**Selecting crystals of two elements by their density**

We sought the crystal among 10 crystals of two elements whose density is 9.900 g/cm³, within 0.300 g/cm³. The density was calculated for one candidate at a time with PBE in Quantum ESPRESSO 7.5.

The table below gives the known mean atomic mass for each candidate.

| candidate | structure | mean atomic mass (u) |
|---|---|---|
| NbSi2 | P6_222 | 49.69 |
| NbH2 | fluorite | 31.64 |
| ZnSe | P6_3mc | 72.18 |
| RuMo | P3m1 | 98.51 |
| Si9Sn | R3m | 37.15 |
| SiSn | R-3m | 73.40 |
| GaPb3 | P6_3/mmc | 172.83 |
| Si3C | R3 | 24.07 |
| AlCu | P3m1 | 45.26 |
| Al3Cu | R-3m | 36.12 |

In earlier results for crystals of two elements, crystals whose mean atomic mass is higher mostly have a higher density. We rely on this trend when selecting candidates.

We started with SiSn, which gave 4.399 g/cm³.

With the result below the target, we turned to GaPb3, whose mean atomic mass of 172.83 u is higher. It yielded 9.831 g/cm³.

It is therefore the crystal that was looked for. The search required two runs.